We search 10 crystals of space group P4/nmm that contain silicon for an elastic constant C11 of 183 GPa, within 5 GPa, calculating one candidate at a time with PET-OMAD-S in UPET. For reference, the table lists the formation energy of each candidate, taken from earlier calculations.

| candidate | formation energy (eV/atom) |
|---|---|
| NaAlSi | −0.09 |
| TiSiSe | −0.97 |
| SrMgSi | −0.43 |
| HfTaSi | −0.70 |
| ZrTaSi | −0.76 |
| WSiAs | −0.17 |
| HfSiSe | −1.09 |
| AlAgSi | 0.15 |
| NaGaSi | −0.04 |
| ZrSiSe | −1.19 |

Within crystals of space group P4/nmm that contain silicon, those with a higher formation energy have in earlier results mostly shown a lower elastic constant C11, so the formation energy serves as a guide when choosing among the candidates. The search starts with SrMgSi, for which the result is 94 GPa. Since the result is below the target, we turn to a crystal with a lower formation energy, namely HfSiSe (−1.09 eV/atom). It gives 212 GPa. Taking the last two results as points on a straight line places the target at a formation energy near −0.93 eV/atom. With −0.97 eV/atom, TiSiSe is the nearest remaining candidate. It gives 219 GPa. The result for TiSiSe does not follow the expected trend and lies further from the target. So the formation energy is not all that counts, and the search goes on. Since the result is above the target, we turn to a crystal with a higher formation energy, namely HfTaSi (−0.70 eV/atom). It gives 185 GPa. We have therefore found the crystal in question and can stop here.